The biaxial strain in the (0001) plane at which the density of Al2PN (R3m) reaches 2.726 g/cm³, within 0.010 g/cm³, was sought by calculations at the PET-OMat-S+D3(BJ) level with UPET 0.3.1. The accessible settings are restricted to -2.4, -1.2, 0, +1.2 and +2.4 %, and no runs are possible at any other value.

The first run, at 0 %, gave 2.778 g/cm³.

A value that is too high has been obtained up to this point. Since stretching a crystal usually lowers its density, the setting +1.2 % is selected next, and the result is 2.731 g/cm³. The target of 2.726 g/cm³ is thus met within the tolerance, and the search is ended after two runs.